To find the strain along a shortest lattice vector under uniaxial stress that brings the minimum direct gap of GeSnSe2S2 (single layer) to 1.10 eV (tolerance 0.01 eV), we ran a series of GLLB-SC calculations in GPAW. Prior to these calculations, all structures were relaxed with r2SCAN. Only the settings -2.4, -1.2, 0, +1.2 and +2.4 % are accessible in the present set of runs.

Our initial setting of 0 % gives 1.18 eV. This is too high. Since one run does not show which direction to take, a second run was made at +1.2 %, giving 1.23 eV.

At -2.4 %, the setting closest to the linear estimate of -1.9 %, the result is 1.03 eV. A straight line through the last two runs reaches the target at about -1.1 %. The nearest available setting, -1.2 %, gives 1.10 eV. Since this result is within the tolerance, no further runs were needed. In total, the search took four runs.

The runs described above are listed below in the order in which they were performed.

| strain (%) | minimum direct gap (eV) |
|---|---|
| 0 | 1.18 |
| 1.2 | 1.23 |
| -2.4 | 1.03 |
| -1.2 | 1.10 |